This section determines the pressure at which the minimum direct gap of AlGaB2N4 (P-6m2) reaches 2.480 eV, within 0.020 eV. The answer is obtained from PBE+D3(BJ) calculations in VASP 6.6.1. The available runs are restricted to the settings 0, 1, 2 and 4 GPa.

At 0 GPa, the first run yields 2.248 eV. Because the initial run was made at the extreme setting and its value was too low, the search could continue in one direction only. At 2 GPa the value is 2.476 eV. The value is within the tolerance of the target, so the search stops here, after two runs in total.